### Search for the pressure that yields a specified density in Ni5AuSn6 (R-3)

The aim is to identify the pressure for which the density of Ni5AuSn6 (R-3) equals 9.574 g/cm³ to within 0.040 g/cm³. This is addressed by calculations with the unnamed code at the r2SCAN level. Runs are possible at 0, 4, 8 and 12 GPa only, and no other settings were considered.

At 0 GPa, a value of 9.304 g/cm³ is obtained. Because pressure raises the density, and the current value is too low, the search was moved to 8 GPa. There, 9.859 g/cm³ was obtained. A straight line through the last two results reaches the target at about 3.9 GPa. The nearest available setting, 4 GPa, gives 9.597 g/cm³. Since the deviation from 9.574 g/cm³ is within the tolerance, this setting was accepted and the search was terminated after three runs.